We looked for a crystal among 8 crystals of space group P6_3mc whose estimated Vickers hardness is 6.31 GPa, with a tolerance of 0.90 GPa. Each candidate was calculated in turn with r2SCAN in VASP. For each candidate, the volume per atom is known from previous calculations:

| candidate | volume per atom (Å³) |
|---|---|
| Si2SnC3 | 12.2 |
| Ga4SbP3 | 22.2 |
| SiGe | 21.3 |
| AlGaInSb3 | 31.2 |
| AlGaInN3 | 12.4 |
| Si2GeC3 | 10.8 |
| SnC | 16.1 |
| SiC | 10.3 |

Earlier results for crystals of space group P6_3mc show that those with a larger volume per atom mostly have a lower estimated Vickers hardness. We used this to guide which candidate to try.

For SiC, our first candidate, we get an estimated Vickers hardness of 30.86 GPa.

The result is too high. Ga4SbP3, with a volume per atom of 22.2 Å³, is a candidate with a larger volume per atom, and it gives 7.50 GPa.

The value is above the target, so we picked AlGaInSb3, which has a larger volume per atom (31.2 Å³). Its result is 4.22 GPa.

That is where we had to stop. Our results and the search rule point to a volume per atom somewhere between 22.2 Å³ and 31.2 Å³, and none of the candidates left on the list sits in that range. Ga4SbP3 came closest, with 7.50 GPa.